The question addressed here is at which biaxial strain in the (11-20) plane the mean nearest-neighbour distance of Zn (hcp) comes to 2.5640 Å, allowing a deviation of 0.0020 Å. Calculations with LDA, run in CP2K 2026.2, are used to answer it. Because runs are possible only at 0, +1.5, +3 and +4.5 %, any setting outside this list lies beyond what the data set can address.

The search begins at +3 %, where the result is 2.5354 Å. This is too low, and a single run does not show which way to move, so a second run is made at 0 %, which gives 2.5632 Å. The run at 0 % gives 2.5632 Å, which meets the target of 2.5640 Å. In all, two runs were needed.